Finding the right biaxial strain in the (001) plane for the density of SiGe3Sn2N8 (C2)

The goal is to find the biaxial strain in the (001) plane at which the density of SiGe3Sn2N8 (C2) comes to 5.551 g/cm³, give or take 0.010 g/cm³. The tool for this is MACE-MPA-0+D3(BJ), run in MACE. The calculations could be run only at 0, +1.2, +2.4 and +3.6 %.

The first run, at 0 %, gives 5.719 g/cm³.

The value stands too high at this point. Because stretching a crystal usually lowers its density, the right move is clear. The search goes to +2.4 %. There it finds 5.556 g/cm³.

That is within the tolerance, so the search ends here.